The question is which of 13 crystals that contain sulfur has a density of 3.0 g/cm³, within 0.1 g/cm³. I calculated the density with rev-vdW-DF2 in Quantum ESPRESSO 7.5, one candidate at a time. For each candidate, the mean atomic mass is already available:

```
candidate	structure	mean atomic mass (u)
HfWTe2S2	P-6m2	113.6
Mo4Te4Se3S	Pm	96.9
Mo4Te5SeS2	Cm	97.1
Ge4Te3S	Pm	88.2
ReSeS	R3m	99.1
PtSnSe3S	C2/m	97.1
ZrSeS2	Pm	58.6
Sb2S3	Pnma	67.9
BS	wurtzite	21.4
CoBiS3	C2/m	72.8
W2Mo2SeS7	P3m1	71.9
W2SeS3	P-3m1	90.5
SnS2	R-3m	60.9
```

The earlier results for crystals that contain sulfur point to a trend: a higher mean atomic mass mostly goes along with a higher density. That's what guides the choice here.

First up: PtSnSe3S, with a density of 7.0 g/cm³.

Since the result is above the target, I picked a crystal with a lower mean atomic mass, ZrSeS2 with 58.6 u, and got 4.4 g/cm³.

That's above the target. Next is BS, whose mean atomic mass is lower at 21.4 u, and it gives 3.0 g/cm³.

It's within the tolerance, so this is the one. Total: three runs.